We seek the biaxial strain in the (001) plane at which Li2AlGaO4 (C2/m) has a volume per atom of 8.577 Å³. A deviation of 0.020 Å³ is accepted. The volume per atom is calculated with PBEsol, using CP2K 2026.2. Only the settings 0, +1, +2 and +3 % can be computed. Values between them are not available.

The first run, at +1 %, gives 8.688 Å³. The current value is too high. We recall that stretching a crystal usually gives it more volume. This points to 0 % as the next setting, and the calculation gives 8.569 Å³. The result is close enough to 8.577 Å³. The search is complete after two runs.